### Locating the biaxial strain in the (001) plane at which InP (zinc blende) reaches a target density

Search over biaxial strain in the (001) plane for InP (zinc blende). Goal: density 4.66 g/cm³ ± 0.01 g/cm³. Each run uses PET-OMat-S+D3(BJ) in UPET. The available settings are limited to -2, -1, 0, +1 and +2 %.

Starting at 0 %, the calculation gives 4.73 g/cm³. The value is too high. Since stretching a crystal usually lowers its density, the next setting is +1 %, which gives 4.70 g/cm³.

By a linear estimate the target lies at about +2.3 %. The next run is at the nearest available setting, +2 %: 4.66 g/cm³. This meets the target of 4.66 g/cm³ within tolerance, so no further runs are needed.